## Searching crystals of three elements for a target band gap

The task is to find, among 12 crystals of three elements, a crystal with a band gap of 5.565 eV, to within 0.200 eV, calculating one candidate at a time with PBEsol0 in VASP. Before any of this, the structures had been relaxed with a different method, r2SCAN.

We already know the mean atomic mass of all the candidates:

| candidate | mean atomic mass (u) |
|---|---|
| Sc3GaO6 (R3) | 30.06 |
| MgTiO3 (P4mm) | 24.03 |
| CaTiO3 (cubic perovskite) | 27.19 |
| MnSO4 (Cmcm) | 25.17 |
| Na4GeO3 (Cc) | 26.57 |
| Si3GeO8 (Cmmm) | 23.74 |
| InCuTe2 (I-42d) | 108.39 |
| Cd5TeSe4 (I-4m2) | 100.55 |
| SnSiO3 (P2/c) | 38.96 |
| In3AsP2 (Imm2) | 80.22 |
| Sc3GaN4 (C2/m) | 32.58 |
| Si3SnO8 (Cmmm) | 27.58 |

We lean on earlier results for crystals of three elements here, which show that those with a higher mean atomic mass mostly have a smaller band gap.

Our first pick is Sc3GaN4. It comes out at 2.308 eV.

We're below the target, so we pick MgTiO3, whose mean atomic mass of 24.03 u is lower. That gives 5.449 eV.

This is the one we wanted, and the search ends after two runs.